For a set of 10 crystals that contain beryllium, a candidate with an effective hole mass of 0.55 mₑ, within 0.07 mₑ, was sought. The calculations were performed with Quantum ESPRESSO and PBE, one candidate at a time.

The following table lists the candidates together with their band gap, taken from earlier calculations.

```
candidate           band gap (eV)
Li2Be2SiS (P4mm)             0.57
BeSe (zinc blende)           2.67
MgBeO2 (Cm)                  4.34
Li2Be2GeS (P4mm)             0.46
ZnBe3Te2S2 (R3m)             1.65
TiBe2GeO6 (R3)               3.08
KBe2BCl2O3 (R32)             5.68
Sc3BePS4 (P-43m)             1.32
Zn4BeSe5 (I-4m2)             1.50
BeCd2HgSe4 (Pm)              0.44
```

Earlier results for crystals that contain beryllium show that those with a larger band gap mostly have a larger effective hole mass. This trend was used to guide the choice of candidates.

For TiBe2GeO6, the first candidate, the effective hole mass was calculated as 2.51 mₑ.

Since the value exceeded the target, BeCd2HgSe4, with a smaller band gap of 0.44 eV, was calculated next, yielding 0.15 mₑ.

According to a linear estimate, the target corresponded to a band gap of about 0.89 eV. The next candidate was Li2Be2SiS (0.57 eV), which gave 0.55 mₑ.

Since this result lies within the tolerance, the search was concluded with this crystal.